Suppose we need K (bcc) with a mean nearest-neighbour distance of 4.317 Å, within 0.010 Å. Which share of K replaced by Ba achieves this? Calculations with optB88-vdW in CP2K 2026.2 will tell. Calculations are available only at the following settings: 0, 25, 50, 75 and 100 %.

The first run, at 75 %, gives 4.372 Å. This is too high. With one point we cannot tell which way to go, so a second run is made at 50 %. It gives 4.390 Å. Wrong direction, then. A run at 100 %, on the opposite side, gives 4.314 Å. With this result inside the tolerance, the search ends after three runs.